The task is to find the pressure that brings the effective hole mass of Ga2InBN4 (Cm) to 0.55 mₑ, within 0.01 mₑ. Each run uses PBEsol in the unnamed code. Only the settings 0, 5, 10 and 20 GPa are available for this search.

At 0 GPa, the first calculation gives 0.42 mₑ. The opening run takes the outermost setting and falls short of the target. No setting lies further out, so the next candidate is 5 GPa. It gives 0.46 mₑ. The last two runs, joined by a straight line, point to about 16.2 GPa. The search takes 20 GPa, the nearest available, and obtains 0.54 mₑ. This result is close enough to 0.55 mₑ, and the search ends after three runs.

The table that follows collects the runs described above in chronological order.

| pressure (GPa) | hole mass (mₑ) |
|---|---|
| 0 | 0.42 |
| 5 | 0.46 |
| 20 | 0.54 |